Target: volume per atom of 38.898 Å³ (tolerance 0.800 Å³). Candidates: 15 crystals of space group I-4. Method: r2SCAN, GPAW, one candidate per run.

Mean atomic mass of the candidates, known in advance:

| candidate | mean atomic mass (u) |
|---|---|
| ZnAg2SiS4 | 54.68 |
| AlAgSnTe4 | 109.14 |
| Si2Ge4SnPb | 84.07 |
| ZnIn2S4 | 60.47 |
| LaScNb2O8 | 41.47 |
| AlInCuAuTe4 | 114.09 |
| NaLaHfSnO6 | 55.51 |
| Ba2WMoO8 | 56.87 |
| GaCuHg2S4 | 82.84 |
| Al4SeC2S | 30.37 |
| NaGa2AgSe4 | 73.27 |
| CuAgHgSnTe4 | 125.14 |
| Ag2HgI4 | 131.99 |
| AlPO4 | 20.33 |
| ZnGa2Te4 | 102.18 |

Trend used for selection, valid for crystals of space group I-4: a higher mean atomic mass usually goes with a larger volume per atom, according to earlier results. Al4SeC2S is calculated first. Result: 15.876 Å³. The result falls short of the target. The next choice, Ag2HgI4, has a higher mean atomic mass of 131.99 u and gives 38.422 Å³. This crystal fits the search, which ends after two runs.